Which of 8 crystals with the zinc-blende structure has a minimum direct gap of 2.36 eV, within 0.10 eV? Candidates are calculated one at a time with revPBE+D3(BJ) in CP2K 2026.2.

The mean nearest-neighbour distance of each candidate is known from earlier calculations. The values are listed below.

| candidate | mean nearest-neighbour distance (Å) |
|---|---|
| ZnTe | 2.625 |
| ZnS | 2.316 |
| GeC | 1.974 |
| AlN | 1.877 |
| PbTe | 3.132 |
| CdSe | 2.641 |
| CdTe | 2.810 |
| CdS | 2.531 |

Earlier results are available for crystals with the zinc-blende structure. They show that the minimum direct gap mostly falls as the mean nearest-neighbour distance rises, so a larger mean nearest-neighbour distance points to a smaller minimum direct gap. This guides the selection.

Candidate 1 is CdS. Its minimum direct gap is 1.23 eV. Too low a result calls for a smaller mean nearest-neighbour distance. The candidate ZnS, at 2.316 Å, gives 2.32 eV. This value is within the tolerance. The search ends with this crystal, after two runs.